Search over pressure for a chosen mean nearest-neighbour distance of Sr2MgNb2PbO9 (P-3m1)

The target is a mean nearest-neighbour distance of 2.1173 Å for Sr2MgNb2PbO9 (P-3m1), with a tolerance of 0.0030 Å. The setting varied is the pressure. Each run uses PBE in the unnamed plane-wave code. Calculations are available only at 0, 5, 10, 15 and 20 GPa.

The search starts at 0 GPa. The result is 2.1477 Å. A result that is too high calls for a change of setting. The change is chosen because pressure usually brings the atoms closer together. 5 GPa is taken next. It yields 2.1310 Å. The straight line through the last two points gives 9.1 GPa. The nearest possible setting is 10 GPa. There the value is 2.1157 Å. The target of 2.1173 Å is reached within the tolerance. The search ends after three runs.